## Mg2Zn4Se5S (P3m1): volume per atom as controlled by share of Zn replaced by Cd

The aim is to find the share of Zn replaced by Cd at which Mg2Zn4Se5S (P3m1) has a volume per atom of 26.1 Å³ (tolerance 0.2 Å³). Calculations were run with r2SCAN+rVV10 in the unnamed plane-wave code. The available settings are limited to 0, 25, 50, 75 and 100 %.

Run 1 is at 100 % and gives 27.0 Å³. The first run used a setting at one end of the available range, and its value was too high. Only settings on one side therefore remain, and the next is 50 %, which gives 25.0 Å³.

A straight line through the last two runs reaches the target at about 78 %. The nearest available setting is 75 %, which gives 26.0 Å³. The result falls within the tolerance, which completes the search.